To establish the thickness of a film with (001) faces that gives TiSi2 (Fddd) a mean nearest-neighbour distance of 2.469 Å, within 0.002 Å, a series of PBEsol calculations is run in the unnamed code. Calculations are available only at 4.3, 8.5, 12.8 and 17 Å.

At 8.5 Å, the starting point, the calculation gives 2.502 Å. The value is higher than the target. To establish which way to proceed, a second calculation is performed at 4.3 Å, which yields 2.470 Å. This result, 2.470 Å at 4.3 Å, lies within the tolerance, and the search is concluded after two runs.